Searching crystals of space group Pmm2 for a target bulk modulus

Which of these 8 crystals of space group Pmm2 has a bulk modulus of 220.95 GPa, to within 9.00 GPa? We find out by calculating candidates one after another with MACE-MPA-0 in MACE.

We already have the volume per atom of every candidate from earlier calculations. The table sums it up.

\begin{tabular}{lr}
\hline
candidate & volume per atom (Å³) \\
\hline
Ti2TaNbCu2Ru2 & 15.042 \\
MnCoNi5Pd & 11.805 \\
TiMoN2 & 9.824 \\
Ta3Nb3Sn2 & 18.767 \\
CdHg3Te3S & 34.377 \\
Pd5Re3 & 14.975 \\
CuRu3 & 13.377 \\
Ga3InSbAs2P & 25.809 \\
\hline
\end{tabular}

Within crystals of space group Pmm2, the bulk modulus is mostly lower when the volume per atom is larger, based on earlier results. We lean on that here.

The first candidate is CuRu3, and its bulk modulus comes out at 270.71 GPa. Above target, so on to Ta3Nb3Sn2, where the volume per atom is larger (18.767 Å³). It gives 158.47 GPa. From the last two runs, a linear estimate suggests a volume per atom near 15.767 Å³. Ti2TaNbCu2Ru2 is closest among the rest at 15.042 Å³, and it comes out at 173.58 GPa. We fell short, so the next pick has a smaller volume per atom. That is Pd5Re3, with 14.975 Å³, giving 222.99 GPa. This is the crystal we were looking for, so the search stops after four runs.